At which biaxial strain in the (100) plane does the volume per atom of Li4Co3OF8 (Cm) come to 9.47 Å³, within 0.02 Å³? This is answered with r2SCAN in the unnamed plane-wave code. Values can be obtained at -2, -1, 0, +1 and +2 %, but not in between.

The first run, at 0 %, gives 9.35 Å³. The result so far is too low. Since stretching a crystal usually gives it more volume, the next setting is +2 %. It gives 9.59 Å³. A linear estimate from the last two runs puts the target near +1.0 %. The closest available setting is +1 %, which gives 9.47 Å³. That is within the tolerance, so no further run is needed.